This search looks for a maximum zone-centre phonon frequency without LO shift of 622.8 cm⁻¹, within 20.0 cm⁻¹, among 12 crystals that contain gold. Each candidate is calculated in turn with MACE-MPA-0 in MACE 0.3.16. Known values of the volume per atom, from earlier calculations, are listed for each candidate in the table.

| candidate | structure | volume per atom (Å³) |
|---|---|---|
| CdAuSn | P6_3/mmc | 22.541 |
| InAuPtSn | F-43m | 20.272 |
| Cr2AuRuO4 | C2/m | 12.320 |
| Au3PdSn4 | P-3m1 | 22.974 |
| AlAuSeO | P4/nmm | 16.897 |
| Li2Mg4CoAu | R-3m | 16.921 |
| Ta2Au2P3Cl3 | Amm2 | 19.632 |
| Co2AuSn | P4/mmm | 14.717 |
| CuAuSn8 | C222 | 25.425 |
| Al6Au5Pd | C2/m | 16.968 |
| Al2AuBi2 | C2/c | 24.517 |
| Ti2AlAuO6 | P4/mmm | 11.146 |

The choice of candidates follows a trend in earlier results for crystals that contain gold. There, a larger volume per atom mostly comes with a lower maximum zone-centre phonon frequency without LO shift. Our first candidate, CuAuSn8, yields 130.4 cm⁻¹. Since the value is below the target, we try Co2AuSn, with a smaller volume per atom of 14.717 Å³. This gives 192.0 cm⁻¹. The result is too low. We therefore pick a crystal with a smaller volume per atom: Ti2AlAuO6, at 11.146 Å³. It gives 830.8 cm⁻¹. A straight line through the last two results puts the target at a volume per atom of about 12.309 Å³. Among the remaining candidates, Cr2AuRuO4 comes nearest, at 12.320 Å³. It gives 616.5 cm⁻¹. This crystal is therefore the one sought, and the search ends.